Band gap of crystals that contain aluminium: search for a set value

Task: among 11 crystals that contain aluminium, find one with a band gap of 2.533 eV (tolerance 0.090 eV). Method: HSE06, in VASP, one candidate per run. Structural relaxation was done separately, with PBEsol.

The mean atomic mass of each candidate is already known:

| candidate | structure | mean atomic mass (u) |
|---|---|---|
| Al3In3AsP5 | P3m1 | 55 |
| AlGa3SbP3 | P3m1 | 56 |
| Al5InAs5P | Cm | 55 |
| Sc3AlN4 | P-6m2 | 27 |
| ScAl2B3N6 | P31m | 18 |
| AlGa2As2P | P3m1 | 58 |
| Al3In5As4P4 | Cm | 67 |
| ScAlGa2P4 | I2_12_12_1 | 42 |
| AlGaPN | P3m1 | 35 |
| AlGa2InAs4 | Pm | 73 |
| AlGaAg2O4 | P-3m1 | 47 |

Among crystals that contain aluminium, a higher mean atomic mass has mostly gone with a smaller band gap in earlier results. The choice of candidate follows this trend.

Starting with AlGa2As2P, the band gap comes out as 1.927 eV. Too low, so a crystal with a lower mean atomic mass is next: AlGaAg2O4, with mean atomic mass 47 u. It gives 2.504 eV. This meets the target of 2.533 eV, so the search ends with this crystal.